We vary the biaxial strain in the (010) plane for PtMo (Pmma). The goal is a Fermi velocity of 3.67 ×10⁵ m/s, within 0.01 ×10⁵ m/s. The calculations use MS-PBEl in VASP. Settings in between cannot be run. The allowed settings are -2.4, -1.6, -0.8 and 0 %.

We start at 0 %. The result is 3.95 ×10⁵ m/s. The first run was made at an extreme setting. Its result was too high. That leaves only the settings on one side. The next choice is -0.8 %, which gives 3.85 ×10⁵ m/s. Draw a straight line through the last two results. It meets the target near -2.24 %. The closest setting we can use is -2.4 %, which gives 3.68 ×10⁵ m/s. The value lies within the tolerance. We stop after three runs.